Target maximum zone-centre phonon frequency without LO shift for ZnBeS2 (P3m1): search over the biaxial strain in the (0001) plane

At which biaxial strain in the (0001) plane does the maximum zone-centre phonon frequency without LO shift of ZnBeS2 (P3m1) reach 546 cm⁻¹, within 1 cm⁻¹? We answer this with PBE calculations in Quantum ESPRESSO 7.5. The choice of setting is limited to -3, -1.5, 0, +1.5 and +3 %.

At 0 %, the first run gives 552 cm⁻¹. This is too high. One run does not show which way to go, so a second run is made at -3 %. It gives 567 cm⁻¹.

From a straight line through the last two points, the target lies at about +1.2 %. The run at +1.5 % gives 548 cm⁻¹. The direction was right, the step too short. We continue to +3 % and get 543 cm⁻¹. +1.5 % and +3 % are neighbours, and the target of 546 cm⁻¹ falls between their results. Neither is within the tolerance. No setting meets the target. The nearest result is 548 cm⁻¹, from +1.5 %. Linear interpolation puts the target at about +2.1 %.